A search was undertaken among 9 crystals that contain nickel for a longitudinal speed of sound of 5.324 km/s, within 0.040 km/s. Candidates are treated individually, with EAM in LAMMPS 22 Jul 2025. Earlier calculations give the following values of the volume per atom for the candidates.

```json
[
  {"candidate": "Fe8CoNi3", "structure": "P-3m1", "volume per atom (Å³)": 11.43},
  {"candidate": "CoNi2PdPt", "structure": "Pc", "volume per atom (Å³)": 12.55},
  {"candidate": "Fe2NiCu2", "structure": "Immm", "volume per atom (Å³)": 11.67},
  {"candidate": "Al2Co3Ni2Cu3", "structure": "Pm", "volume per atom (Å³)": 12.18},
  {"candidate": "NiCuPt", "structure": "P3m1", "volume per atom (Å³)": 12.24},
  {"candidate": "FeCo4Ni", "structure": "P3m1", "volume per atom (Å³)": 11.16},
  {"candidate": "CoNiCu", "structure": "I4mm", "volume per atom (Å³)": 11.27},
  {"candidate": "Co5Ni2Cu", "structure": "P3m1", "volume per atom (Å³)": 11.18},
  {"candidate": "FeCoNiPt", "structure": "P2/m", "volume per atom (Å³)": 11.58}
]
```

For crystals that contain nickel, a larger volume per atom has mostly been accompanied by a lower longitudinal speed of sound in earlier results. This relation is used to direct the search.

The search started from Fe2NiCu2, for which the calculated longitudinal speed of sound is 4.753 km/s. The result lies below the target. Accordingly, FeCo4Ni was selected, whose volume per atom of 11.16 Å³ is smaller. Its calculation yielded 5.341 km/s. The result matches the target of 5.324 km/s, so this is the crystal that was looked for.